Adjusting biaxial strain in the (100) plane to reach a target density in AuSi2N3 (Cmc2_1)

Target for this search: a density of 7.098 g/cm³ for AuSi2N3 (Cmc2_1), within 0.020 g/cm³, set by choosing the biaxial strain in the (100) plane. The runs are done with r2SCAN in VASP. For now, the runs are limited to the settings -1.2, 0, +1.2 and +2.4 %.

At 0 %, the first result is 7.352 g/cm³.

Our value at this stage is too high, and stretching a crystal usually lowers its density. The next setting is therefore +2.4 %, with a result of 7.106 g/cm³.

Being within the tolerance, this result concludes the search.